Target: a width of the top valence band of 5.34 eV for LiH (rock salt), within 0.01 eV. Setting to vary: pressure. Each value is calculated with PBE in the unnamed code. Runs are possible only at -1, 0, 0.3 and 0.7 GPa.

We start at 0 GPa. The result is 5.44 eV. Too high. With one point the direction is unclear. A second run at -1 GPa gives 5.34 eV. The tolerance is met, and no further run is needed.